### Tuning the density of Cd2TeSe (P3m1) by pressure

To find the pressure at which Cd2TeSe (P3m1) has a density of 6.0 g/cm³ within 0.1 g/cm³, runs at several settings are calculated with PET-OMAD-S in UPET. Calculations are available only at 0, 2, 4 and 8 GPa.

A first run at 0 GPa yields 5.8 g/cm³. The value found up to this point is too low. Pressure raises the density, so the search moves to 4 GPa, where the result is 6.2 g/cm³. A linear estimate from the two latest runs gives about 2.0 GPa. Running at 2 GPa, the closest available setting, yields 6.0 g/cm³. That is close enough to the target of 6.0 g/cm³, and the search stops here.